## Screening crystals that contain barium for a target minimum direct gap

Sought among 8 crystals that contain barium: a minimum direct gap of 0.4 eV, within 0.1 eV. Candidates are calculated one at a time with N12 in VASP 6.6.1. Each candidate's formation energy is already known from earlier calculations:

| candidate | structure | formation energy (eV/atom) |
|---|---|---|
| Ba2SO | Pmma | -2.0721 |
| BaPdTe | I4_1md | -1.1034 |
| BaTiO3 | cubic perovskite | -3.0554 |
| BaPdO3 | P6_3/mmc | -1.3861 |
| BaPdS3 | P6_3/mmc | -0.8116 |
| BaS2 | Immm | -1.3206 |
| BaSiO3 | cubic perovskite | -2.5368 |
| BaZn3O4 | Cmmm | -1.5066 |

Previous results for crystals that contain barium mostly pair a higher formation energy with a smaller minimum direct gap, and candidates are chosen accordingly.

The first candidate, Ba2SO, gives 1.5 eV. The value is above the target, so the next candidate has a higher formation energy. This is BaPdS3 (-0.8116 eV/atom), which gives 0.5 eV. Match found after two runs: this crystal meets 0.4 eV within tolerance.